# Dependence of the Poisson's ratio of ZnS (zinc blende) on the share of Zn replaced by Cd

The aim is to find the share of Zn replaced by Cd at which the Poisson's ratio of ZnS (zinc blende) reaches 0.348, within 0.003. Calculations with PBEsol in VASP are used to answer this. Calculations are available only at the settings 0, 25, 50, 75 and 100 %.

At 50 %, the first calculation yields 0.343. A second point is needed, as the value is too low but one run cannot show which way to go. At 25 %, the result is 0.333. Because the last step increased the distance to the target, the direction is reversed, and the run at 100 % gives 0.372. Since the results at 50 % and 100 % fall on opposite sides of the target, a run at 75 %, which lies between them, comes next. It yields 0.357. Between the neighbouring settings 50 % and 75 %, the result passes the target of 0.348, but neither setting gives a value within the tolerance. The closest result, 0.343, belongs to 50 %. A linear estimate between the two puts the target at about 59 %.